The question is what share of Zn replaced by Cd brings the lattice parameter b of Zn5Te2Se2S (Cm) to 4.382 Å, give or take 0.020 Å. It is settled by PBE calculations in VASP 6.6.1. No setting other than 0, 20, 60, 80 and 100 % can be run.

The first run, at 0 %, gives 4.150 Å. 20 % comes next and gives 4.206 Å. The opening run, made at the end of the range, came out too low, which left only one direction to search. A straight line through the two latest points meets the target at roughly 83 %. Next is 80 %, the nearest available, giving 4.393 Å. That meets the target of 4.382 Å within the tolerance, so no further runs are needed.